The aim was to find which of 10 crystals that contain oxygen had a volume per atom of 10.420 Å³, within 0.200 Å³. The volume per atom was calculated with SCAN in VASP for one candidate at a time. The table below gives the known mean atomic mass of each candidate.

| candidate | structure | mean atomic mass (u) |
|---|---|---|
| YAlO3 | P3m1 | 33 |
| Sr2NiWO6 | Fm-3m | 51 |
| NbPbAsO6 | P312 | 52 |
| AlPO4 | I-4 | 20 |
| LuYO3 | P2/m | 62 |
| SiO2 | P4_2/mnm | 20 |
| SrCaSn2O6 | P4/mmm | 46 |
| CdO | zinc blende | 64 |
| SrHfO3 | P4mm | 63 |
| Mg4HfSiO8 | F-43m | 31 |

Among crystals that contain oxygen, a higher mean atomic mass had been found mostly to go with a larger volume per atom in earlier results. The search made use of this trend.

The search began with SrHfO3, which gave a volume per atom of 13.711 Å³.

To lower the result, a candidate with a lower mean atomic mass was selected, namely SrCaSn2O6 (46 u). It gave 13.158 Å³.

Being too high, the result led to the choice of YAlO3, a crystal with a lower mean atomic mass of 33 u, which yielded 12.049 Å³.

The value lay above the target, so the search moved to a lower mean atomic mass. For SiO2, with 20 u, the calculation gave 7.767 Å³.

By a linear estimate from the two latest results, the target corresponds to a mean atomic mass of about 28 u. The closest remaining candidate, Mg4HfSiO8 at 31 u, yielded 10.322 Å³.

This crystal matched the target of 10.420 Å³, and the search ended after five runs.